**A prescribed volume per atom for SnPbTe2 (P4/mmm) and the strain along [001] under uniaxial stress required to reach it**

The strain along [001] under uniaxial stress at which the volume per atom of SnPbTe2 (P4/mmm) attains 33.1 Å³, to within 0.1 Å³, is to be determined. For this purpose, calculations are carried out with PBEsol using VASP. The settings open to calculation are restricted to 0, +0.8, +1.6 and +2.4 %.

A value of 32.6 Å³ results from the first run, at +0.8 %. Because the current result is too low and stretching a crystal usually gives it more volume, the search proceeds to +2.4 %. The value found there is 33.1 Å³. This is within the tolerance, and the search ends.